Of 10 crystals of the NiAs type that contain tellurium, which reaches a formation energy of −1.510 eV/atom, within 0.050 eV/atom? Calculations with PBE in VASP answer this, one candidate at a time. Values of the volume per atom, taken from earlier calculations, are listed for all candidates.

| candidate | volume per atom (Å³) |
|---|---|
| TiTe | 21.354 |
| FeTe | 18.693 |
| ScTe | 25.763 |
| GeTe | 27.739 |
| YTe | 29.701 |
| CdTe | 29.165 |
| ZnTe | 24.246 |
| InTe | 31.452 |
| NiTe | 18.582 |
| LaTe | 34.804 |

Among crystals of the NiAs type that contain tellurium, those with a larger volume per atom have mostly had a lower formation energy in earlier results, and the search uses this.

For FeTe, the first candidate, the formation energy is 0.046 eV/atom. Too high. Next is a crystal with a larger volume per atom: LaTe, at 34.804 Å³. It gives −1.519 eV/atom. The result is within the tolerance. This crystal is the one sought, found after two runs.